**Thickness of a film with (110) faces required for a target mean nearest-neighbour distance in MgSiP2 (I-42d)**

The question here is at which thickness of a film with (110) faces the mean nearest-neighbour distance of MgSiP2 (I-42d) reaches 2.3078 Å, within 0.0030 Å. Calculations with PBE in the unnamed plane-wave code are used to answer it. Calculations can be run only at the following settings: 4.1, 8.1, 12.2 and 16.2 Å.

At 8.1 Å, the first calculation gives 2.2927 Å. The value is too low, and a single run does not indicate the direction. A second run at 4.1 Å therefore follows, and it gives 2.2413 Å. The direction was wrong. A run on the other side, at 16.2 Å, gives 2.3134 Å. The results at 8.1 Å and 16.2 Å bracket the target. A run at 12.2 Å, between them, gives 2.3060 Å. That result is close enough to 2.3078 Å, and the search stops.